A crystal with the wanted volume per atom among crystals of two elements

To find a volume per atom of 21.233 Å³ within 0.700 Å³ among 11 crystals of two elements, we calculated the candidates one at a time with PBEsol in GPAW.

The table below gives the known mean atomic mass of each candidate.

| candidate | structure | mean atomic mass (u) |
|---|---|---|
| FeP | NiAs type | 43.4 |
| SnBi3 | R-3m | 186.4 |
| ZrO2 | fluorite | 41.1 |
| SiGe | P2_1/m | 50.4 |
| TeSe2 | C2 | 95.2 |
| LiSc | P4/mmm | 25.9 |
| CaCu5 | P6/mmm | 59.6 |
| LaSb2 | Cmcm | 127.5 |
| Mn5B2 | C2/c | 42.3 |
| Si5Pb | P3m1 | 57.9 |
| ScIr2 | cubic Laves | 143.1 |

Earlier results for crystals of two elements show that those with a higher mean atomic mass mostly have a larger volume per atom. This helps decide which candidate to try next. The search begins with SnBi3, at 31.778 Å³. That is too high, so next comes a crystal with a lower mean atomic mass: LaSb2, at 127.5 u. It gives 28.373 Å³. The result is above the target, so the next candidate should have a lower mean atomic mass. TeSe2, with 95.2 u, comes out at 25.962 Å³. Drawing a straight line through the last two points, the target should sit near a mean atomic mass of 31.8 u. LiSc is nearest among those left, with 25.9 u, and comes out at 21.415 Å³. This crystal is the one we were after, and the search ends.